At what biaxial strain in the (0001) plane does HfS2 (CdI2 type) have an electronic permittivity of 9.58, within 0.06? Calculations with PBE+D3(BJ) in VASP answer this. The data cover the settings -1.5, 0, +1.5 and +3 % and no others.

The search begins at 0 %, with a result of 9.03. The result falls short of the target. To find the direction, a second run follows at +1.5 % and yields 8.63.

On a straight line through the previous two results the target falls at about −2.1 %. Running at −1.5 %, the nearest setting, gives 9.59. Here the result is close enough to 9.58 to fall within the tolerance, which ends the search.